Crystals that contain tantalum: screening by density of states near the Fermi level

For 10 crystals that contain tantalum, the question is which one has a density of states near the Fermi level of 0.22 states/eV per atom within 0.02 states/eV per atom. Runs use r2SCAN+SOC with the unnamed plane-wave code, one crystal at a time. Known values of mean atomic mass for all candidates:

| candidate | structure | mean atomic mass (u) |
|---|---|---|
| Hf2TaWN2 | P4mm | 125 |
| TiTaAl5Mo | P4/mmm | 57 |
| ZrHfTa2Si2 | Fmm2 | 115 |
| Hf2TaN | Cmmm | 138 |
| Ta3MoC4 | Pmmm | 86 |
| SrTaO3 | cubic perovskite | 63 |
| TaNbN2 | Pmm2 | 75 |
| TaC | rock salt | 96 |
| TaMo3N4 | P-3m1 | 66 |
| Ta3WMo2 | P4/mmm | 153 |

Among crystals that contain tantalum, a higher mean atomic mass has mostly gone with a higher density of states near the Fermi level in earlier results. The choice of the next candidate relies on this, within crystals that contain tantalum only. First candidate: TaC, giving 0.30 states/eV per atom. This is too high, so a crystal with a lower mean atomic mass is next: Ta3MoC4, with 86 u. It gives 0.38 states/eV per atom. Ta3MoC4 goes against the expected trend and lands further from the target. The mean atomic mass alone does not decide, and the search goes on. The next candidate, SrTaO3, has a lower mean atomic mass of 63 u and gives 0.23 states/eV per atom. The value lies within the tolerance, so this crystal is the answer to the search.